We search 12 crystals with the rock-salt structure that contain selenium for a density of 8.1 g/cm³, allowing a deviation of 0.2 g/cm³. The calculations, one candidate at a time, use PET-OMat-S in UPET 0.3.1. Below you find the mean atomic mass of each candidate, taken as known before the search starts.

| candidate | mean atomic mass (u) |
|---|---|
| NdSe | 111.6 |
| SnSe | 98.8 |
| CdSe | 95.7 |
| LuSe | 127.0 |
| BeSe | 44.0 |
| CaSe | 59.5 |
| TbSe | 119.0 |
| GeSe | 75.8 |
| BiSe | 144.0 |
| YSe | 83.9 |
| InSe | 96.9 |
| HgSe | 139.8 |

Since earlier results for crystals with the rock-salt structure that contain selenium show that those with a higher mean atomic mass mostly have a higher density, we let the mean atomic mass guide our choice.

1. The first candidate is HgSe, and the calculation gives 9.5 g/cm³.
2. Because the value is above the target, we look for a lower mean atomic mass and take NdSe (111.6 u). Its result is 6.9 g/cm³.
3. From the last two results, a linear estimate gives a mean atomic mass of roughly 124.6 u. Among the candidates left, LuSe is nearest with 127.0 u. The result is 9.4 g/cm³.
4. A straight line through the last two results puts the target at a mean atomic mass of about 119.0 u. Nearest remaining: TbSe (119.0 u), which gives 8.2 g/cm³.

This is the crystal we wanted, found after four runs.